Which biaxial strain in the (010) plane gives Al2GaInO6 (Cm) the wanted minimum direct gap

To find the biaxial strain in the (010) plane at which the minimum direct gap of Al2GaInO6 (Cm) is 3.244 eV, within 0.008 eV, I ran a series of calculations with PBE+D4 in VASP. The geometries come from an earlier relaxation with PBEsol, not from these calculations. Runs are possible only at -3, -2, -1 and 0 %, so that is the set of settings to choose from.

At 0 %, the first calculation came out at 3.080 eV. With the first run at the very end of the range and its value too low, there was just one direction left to go. -1 % came next and gave 3.152 eV. From a linear estimate based on the last two runs, the target should lie near -2.3 %, so I went to the nearest available setting, -2 %, and got 3.210 eV. A linear estimate from the last two runs gives roughly -2.6 %, and since -3 % is the nearest available setting, I ran that and obtained 3.249 eV. Since this lies within the tolerance, the search was complete after four runs.